Which of the films with (100) faces that contain germanium has the wanted ionisation energy

The aim is an ionisation energy of 4.6 eV, within 0.1 eV, among 11 films with (100) faces that contain germanium. Each candidate gets its own LDA calculation in CP2K 2026.2.

Previous calculations give these band gaps for the candidates.

```
candidate       crystal structure                     film  band gap (eV)
MgZnGe3O8(100)                  –  10 Å, Zn at the surface           3.20
Sc2GeTe4(100)               I-4m2                    5.8 Å           0.63
SiGeN2O(100)                 P2_1                   19.1 Å           3.33
SiGeO4(100)               P-42_1m                    4.3 Å           3.38
Si3Ge(100)                   Fmm2          7.8 Å, H-capped           1.29
GePbTe2(100)                    –  12 Å, Pb at the surface           0.61
Sc2GeS4(100)                I-4m2                    7.8 Å           0.48
GeSnTe2(100)                    –  12 Å, Sn at the surface           0.27
SiGe(100)                    Iba2          6.8 Å, H-capped           0.61
MgGe3SnO8(100)                  –  10 Å, Sn at the surface           3.40
SiGe4(100)                   C2/m         11.4 Å, H-capped           1.05
```

For films with (100) faces that contain germanium, past results show a larger band gap usually together with a higher ionisation energy. Candidates are picked accordingly.

A first calculation on MgGe3SnO8(100) returns 6.4 eV. Above target, so the next pick is SiGe4(100), whose band gap, 1.05 eV, is smaller. Result: 4.4 eV. A linear estimate from the last two results places the target near a band gap of 1.28 eV. The closest remaining candidate is Si3Ge(100) (1.29 eV), which gives 4.7 eV. Close enough to 4.6 eV. This crystal is the one, found after three runs.